Setting the maximum zone-centre phonon frequency without LO shift of TaNb2N3 (R32) by adjustment of the biaxial strain in the (0001) plane

The question is at which biaxial strain in the (0001) plane the maximum zone-centre phonon frequency without LO shift of TaNb2N3 (R32) reaches 623 cm⁻¹, to within 2 cm⁻¹. Calculations with GPAW 26.7.0 at the PBEsol level are used to answer it. Calculations are, however, available only at -3, -2, -1 and 0 %, so the answer must be drawn from these settings alone.

Starting at -2 %, one obtains 607 cm⁻¹. The result lies below the target, but one run cannot indicate the direction to move. A second run at -1 % gives 592 cm⁻¹.

On a linear estimate, the target should be met at approximately -3.1 %. The closest setting on offer is -3 %, and there the result is 622 cm⁻¹. With the target met to within the tolerance, nothing further is required.

The table that follows sets out all of these runs in the sequence in which they were performed.

| strain (%) | max. phonon at Γ, no LO shift (cm⁻¹) |
|---|---|
| -2 | 607 |
| -1 | 592 |
| -3 | 622 |